The question was what biaxial strain in the (110) plane brings the volume per atom of LaIrSi3 (I4mm) to 17.323 Å³, give or take 0.020 Å³. I searched for the answer with PBEsol in the unnamed code. The settings available to me are -2.25, -1.5, -0.75 and 0 %, and nothing in between.

The first calculation was at 0 %. It came out at 17.766 Å³. The last result was too high, and since stretching a crystal usually gives it more volume, -1.5 % was the sensible next setting. That run gave 17.465 Å³. Following a straight line through the last two results, I expected the target near -2.21 %. So I tried -2.25 %, the nearest setting, and got 17.324 Å³. That falls within the tolerance, so I did not need further runs. It took three runs in all.